At what biaxial strain in the (10-10) plane does the density of AlN (wurtzite) come to 3.12 g/cm³, within 0.01 g/cm³? The runs below, done with PBEsol in VASP 6.6.1, answer this. Keep in mind that we can run it at 0, +1, +2 and +3 %, and at no other setting.

I started at 0 %, which gave 3.25 g/cm³. The value so far is too high. Since stretching a crystal usually lowers its density, the next setting belongs on the side that corrects this, so I tried +2 %, which gives 3.17 g/cm³. The linear estimate from the two latest runs is about +3.2 %. At +3 %, the nearest setting available, the result was 3.12 g/cm³. This result is close enough to 3.12 g/cm³, so no further runs are needed. The search took three runs in total.

Here are all the runs described above, in the order I made them.

| strain (%) | density (g/cm³) |
|---|---|
| 0 | 3.25 |
| 2 | 3.17 |
| 3 | 3.12 |